The goal is a volume per atom of 27.1 Å³, to within 0.8 Å³, among 13 crystals with the rock-salt structure. Candidates are calculated one after another with SevenNet-0 in SevenNet.

For all candidates, the mean atomic mass is known in advance:

| candidate | mean atomic mass (u) |
|---|---|
| NbN | 53 |
| LiI | 67 |
| ScAs | 60 |
| TaC | 96 |
| ErBi | 188 |
| GdS | 95 |
| CdO | 64 |
| ScSb | 83 |
| HoBi | 187 |
| TiN | 31 |
| InAs | 95 |
| LuN | 94 |
| ScBi | 127 |

Earlier results for crystals with the rock-salt structure show that those with a higher mean atomic mass mostly have a larger volume per atom. This guides the choice of candidates.

1. We start with TiN and obtain 9.6 Å³.
2. Since that is too low, ScBi, with a higher mean atomic mass of 127 u, is next. Result: 27.6 Å³.

This crystal matches the target value 27.1 Å³, so the search stops after two runs.